The goal is a volume per atom of 17.826 Å³ for InF3 (ReO3 type), within 0.030 Å³. We vary the biaxial strain in the (110) plane and calculate each setting with PBE in VASP 6.6.1. Only -3, -2, -1 and 0 % are available as settings for the runs.

We start at 0 % and get 18.430 Å³. So far the result is too high. We know that stretching a crystal usually gives it more volume, so the next run uses -1 % and gives 18.236 Å³. The linear estimate from the last two runs points to about -3.1 %, so we run the nearest setting, -3 %, and get 17.840 Å³. This meets the target of 17.826 Å³ within the tolerance, which ends the search after three runs.